This memo describes a search for the share of B replaced by Al at which BAs (zinc blende) has a lattice parameter a of 5.50 Å, within 0.05 Å. Each run is a calculation with PBE in VASP. Runs are possible at 0, 25, 75 and 100 % and at no other setting.

The first run, at 100 %, gives 5.73 Å. The starting setting sat at the edge of what is available, and the value it produced is too high. That leaves only settings on one side. Running 25 % next gives 5.07 Å. Drawing a straight line through the last two results gives about 74 % for the target. The closest setting that can be run is 75 %. It gives 5.51 Å. The value falls within the tolerance of the target, which completes the search in three runs.